For Pd4SiGe3 (I4mm), the strain along [100] under uniaxial stress is sought at which the density equals 9.24 g/cm³ to within 0.01 g/cm³. Each run uses WC in SIESTA. Calculations are available only at -2.4, -1.6, -0.8 and 0 %.

A first calculation at 0 % gives 9.12 g/cm³. So far the value is too low. The next setting, −1.6 %, is chosen on the side indicated by the fact that stretching a crystal usually lowers its density, and it gives 9.20 g/cm³. A linear estimate from the last two runs places the target near −2.40 %. The closest setting that can be run is −2.4 %, and it gives 9.24 g/cm³. This run is within the tolerance, and the search concludes after three runs.